At what biaxial strain in the (001) plane does the birefringence of LiH (rock salt) reach 0.025, within 0.005? Calculations with PBEsol in Quantum ESPRESSO were used to find out. Bear in mind that we can only look at -2, -1, 0, +1 and +2 %, since those are the settings for which runs can be done here.

The first run, at −2 %, gives 0.054. The first run sat at one end of the available settings and its value came out too high. That leaves only the settings on one side, so the next run uses −1 %, which gives 0.026. That meets the target within the tolerance, which ends the search after two runs.